The aim is to find which of 11 crystals that contain iron has a volume per atom of 16.84 Å³, within 0.30 Å³. The volume per atom is calculated for one candidate at a time with PBEsol in the unnamed code. The following table gives the known mean atomic mass of each candidate.

```
candidate	mean atomic mass (u)
Fe2PtSn (F-43m)	106.4
YFeBC (P4mm)	41.9
FePdSn2Pb2 (C2)	135.7
SrFe2As2 (I4/mmm)	69.8
MnFePdSi (F-43m)	61.3
Mn4Fe5Pt (P4/mmm)	69.4
Fe4O5 (Cmcm)	33.7
Fe3Co2Ni7 (P2/m)	58.0
FeNiPd2 (P4/mmm)	81.8
LaTbFe2Co2 (Imm2)	87.9
MnFe (CsCl type)	55.4
```

Among crystals that contain iron, a higher mean atomic mass has mostly gone with a larger volume per atom in earlier results. The choice of candidates follows this trend.

1. The search starts with MnFePdSi, which gives 12.25 Å³.
2. Below target. Next is Fe2PtSn, chosen for its higher mean atomic mass (106.4 u), with the result 14.57 Å³.
3. To bring the value up, FePdSn2Pb2 is calculated next, with a higher mean atomic mass of 135.7 u. It yields 20.88 Å³.

Result of the search: no match. To meet the target of 16.84 Å³, the wanted crystal should have a mean atomic mass between 106.4 u and 135.7 u, judging from the computed values and the rule used to choose candidates. No untried candidate lies in this range. The best result was 14.57 Å³, for Fe2PtSn.